# Searching crystals that contain oxygen for a crystal with a wanted density

Using the unnamed code with PBE, we calculate the density of 13 crystals that contain oxygen, one at a time, until one reaches 8.2 g/cm³ within 0.1 g/cm³.

We list the known mean atomic mass for each candidate here.

```
candidate            mean atomic mass (u)
SrCaHfSnO6 (Pmmm)                      52
VCr2AlO6 (R3)                          28
Ba2Sr2RuMoO8 (Amm2)                    55
HfO2 (I4_1/amd)                        70
LuYAl2O6 (I-42m)                       41
BaTi2PbO6 (I4mm)                       54
ScAlGaBiO6 (R3)                        45
ScCd2SbO6 (Fm-3m)                      49
ScAl2GaO6 (P2_1/c)                     26
TiNb3O8 (Cmmm)                         38
PbTiO3 (Amm2)                          61
VGe2SbO6 (Amm2)                        41
Co2SiO4 (spinel)                       30
```

Earlier results for crystals that contain oxygen show that those with a higher mean atomic mass mostly have a higher density, which guides our choice among them.

The first result, for PbTiO3, is 7.7 g/cm³. Since the value falls short, we try HfO2, whose mean atomic mass is higher at 70 u. It gives 8.1 g/cm³. This is the crystal we were after, which completes the search.